The Fermi velocity of TiMoN2 (P-6m2) should come to 2.18 ×10⁵ m/s, within 0.01 ×10⁵ m/s. The question is which biaxial strain in the (10-10) plane achieves this. Runs with PBE in SIESTA are used to find out. The search is limited to -3, -2, -1 and 0 %. Runs cannot be made at any other setting.

The first run is at -1 %. It gives 2.08 ×10⁵ m/s.
The result lies below the target. A second setting is needed to see the trend. At -3 %, the value is 2.29 ×10⁵ m/s.
A straight line through the last two runs reaches the target at about -2.0 %. The nearest available setting is -2 %. It gives 2.18 ×10⁵ m/s.
The result meets the target of 2.18 ×10⁵ m/s within the tolerance. The search stops after three runs.